This search runs through 15 crystals of space group Immm that contain carbon, one PBEsol calculation in Quantum ESPRESSO 7.5 at a time, until a density of states near the Fermi level of 0.28 states/eV per atom, within 0.01 states/eV per atom, turns up.

From earlier calculations, the mean nearest-neighbour distance of each candidate is known. The values are as follows.

| candidate | mean nearest-neighbour distance (Å) |
|---|---|
| Hf2TiC3 | 2.2352 |
| HfTa2V2C5 | 2.1288 |
| Ta3V2C5 | 2.1505 |
| TaNb2CN2 | 2.1777 |
| ZrTi2C3 | 2.1768 |
| Hf4TiC5 | 2.2576 |
| Ti3CN2 | 2.1105 |
| TiTa2C3 | 2.1837 |
| Ti2VCN2 | 2.0753 |
| Zr3Hf2C2N3 | 2.2647 |
| Sc3FeC4 | 1.8587 |
| ZrHf2C3 | 2.3078 |
| Zr2Hf3C5 | 2.3094 |
| Nb2CrCN2 | 2.1150 |
| Sc3NiC4 | 1.8618 |

For crystals of space group Immm that contain carbon, earlier results link the two properties in opposite directions: where the mean nearest-neighbour distance is larger, the density of states near the Fermi level is mostly lower. That pattern steers the search. Sc3FeC4 goes first, with a density of states near the Fermi level of 0.38 states/eV per atom. To bring the value down, we try Sc3NiC4, with a mean nearest-neighbour distance of 1.8618 Å, which is larger. It returns 0.28 states/eV per atom. With that, the search finds its crystal and ends.